# Search over share of P replaced by Sb for a target volume per atom of InP (zinc blende)

The aim is to find the share of P replaced by Sb at which InP (zinc blende) has a volume per atom of 25.32 Å³, within 0.50 Å³. Each run is a PET-OMAD-S calculation in UPET. The choice of setting is restricted to 0, 25, 50, 75 and 100 %.

The first run, at 100 %, gives 34.60 Å³.

Because the first run sat at the edge of the range and its value was too high, the search can only move in one direction. 75 % is next and yields 32.06 Å³.

The last two results, joined by a straight line, reach the target at about 9 %. At 0 %, the nearest available setting, the result is 25.42 Å³.

This is within the tolerance, and the search ends after three runs.